## Workflow record: Fermi velocity of Sc (hcp) controlled by strain along [0001] under uniaxial stress

For Sc (hcp), the strain along [0001] under uniaxial stress was sought at which the Fermi velocity equalled 2.68 ×10⁵ m/s to within 0.02 ×10⁵ m/s. The runs used PBEsol in VASP. The workflow allowed runs at -4.5, -3, -1.5 and 0 % and at no other settings.

At -4.5 %, the first run gave 2.77 ×10⁵ m/s.

A value that was too high came from the first run, which had used the setting at the end of the range. The search therefore continued with -3 % on the only side left, and this run gave 2.67 ×10⁵ m/s.

The tolerance was met at this point, and the search ended.